At which share of In replaced by Al does the lattice parameter b of GaInP2 (Cm) come to 3.848 Å, within 0.006 Å? Calculations with PET-MAD-S 1.6, performed in UPET, are used to answer this. Only the following settings can be evaluated: 0, 33.3, 66.7 and 100 %.

An initial run is made at 33.3 % and gives 3.930 Å.
The result lies above the target. To establish the direction, a second run is carried out at 100 %, which yields 3.852 Å.
The result agrees with the target of 3.848 Å within the tolerance, so no further runs are needed.